This search covers 13 crystals that contain palladium. The target is a linear thermal expansion coefficient at 300 K of 9.57 ×10⁻⁶/K, within 0.30 ×10⁻⁶/K, and each candidate gets its own PET-OMAD-S run in UPET. The table lists the shear modulus of each candidate from earlier calculations.

```json
[
  {"candidate": "TiAlPd2", "structure": "Heusler", "shear modulus (GPa)": 39},
  {"candidate": "PdAs2", "structure": "Pa-3", "shear modulus (GPa)": 55},
  {"candidate": "ScPd2Sn", "structure": "Heusler", "shear modulus (GPa)": 37},
  {"candidate": "PdGe2", "structure": "fluorite", "shear modulus (GPa)": 7},
  {"candidate": "AuPd", "structure": "P4/mmm", "shear modulus (GPa)": 37},
  {"candidate": "Rb2PdC2", "structure": "P-3m1", "shear modulus (GPa)": 14},
  {"candidate": "ZrPdSn", "structure": "half-Heusler", "shear modulus (GPa)": 51},
  {"candidate": "TaPd2", "structure": "Immm", "shear modulus (GPa)": 79},
  {"candidate": "CaPd2", "structure": "cubic Laves", "shear modulus (GPa)": 40},
  {"candidate": "PdSi", "structure": "P2_13", "shear modulus (GPa)": 35},
  {"candidate": "HfAlPd2", "structure": "Heusler", "shear modulus (GPa)": 24},
  {"candidate": "LiAl2Pd", "structure": "Heusler", "shear modulus (GPa)": 45},
  {"candidate": "Cd3Pd2", "structure": "P-3m1", "shear modulus (GPa)": 25}
]
```

In crystals that contain palladium, a smaller linear thermal expansion coefficient at 300 K mostly goes with a higher shear modulus, according to earlier results. This guides the search.

The first candidate is CaPd2. Its linear thermal expansion coefficient at 300 K comes out as 12.91 ×10⁻⁶/K. This is too high, so we pick a crystal with a higher shear modulus: PdAs2, at 55 GPa. It gives 9.71 ×10⁻⁶/K. The result meets the target of 9.57 ×10⁻⁶/K, so this is our crystal.